The volume per atom of NbWS4 (P-6m2) as a function of biaxial strain in the (0001) plane, and where it meets the target

At what biaxial strain in the (0001) plane does the volume per atom of NbWS4 (P-6m2) come to 17.88 Å³, within 0.03 Å³? Calculations with LDA in GPAW 26.7.0 will settle this. It is worth stating the constraint explicitly: the only settings available for runs are -1, -0.5, 0, +0.5 and +1 %.

The first run, at 0 %, gives 17.59 Å³. The value so far is too low. Since stretching a crystal usually gives it more volume, the next setting should lie on the side this indicates, and so we take +1 %, which gives 17.89 Å³. That lies within the tolerance of the target, so the search ends here.